### Which of the films that contain antimony has the wanted ionisation energy?

Using VASP with PBEsol, we calculate the ionisation energy of 8 films that contain antimony one at a time until one comes within 0.030 eV of 7.144 eV. The crystal structures had been relaxed beforehand with r2SCAN.

The band gap of every candidate is already known from earlier calculations. The table below collects these values.

\begin{tabular}{lrrr}
\hline
candidate & crystal structure & film & band gap (eV) \\
\hline
GaSb(10-10) & wurtzite & 15.2 Å & 0.394 \\
InSb(110) & zinc blende & 11.6 Å & 0.530 \\
Ga2SbAs(11-20) & P3m1 & 10.6 Å & 0.782 \\
In6SbAs2P3(10-10) & P31m & 19.5 Å & 0.455 \\
Al6SbAs3P2(010) & Cm & 6.1 Å & 0.877 \\
AlGa2In2Sb5(11-20) & R3m & 9.0 Å & 0.702 \\
CdSiSbN(11-20) & P3m1 & 9.8 Å & 0.682 \\
PbSbAsO6(11-20) & P312 & 10.4 Å & 2.593 \\
\hline
\end{tabular}

The choice is guided by earlier results for films that contain antimony: those whose band gap is larger mostly have an ionisation energy that is higher. We begin with In6SbAs2P3(10-10), whose ionisation energy comes out as 4.793 eV. With the result below the target, we try PbSbAsO6(11-20), whose band gap of 2.593 eV is larger. Its result is 7.159 eV. This crystal fits the target of 7.144 eV, which ends the search.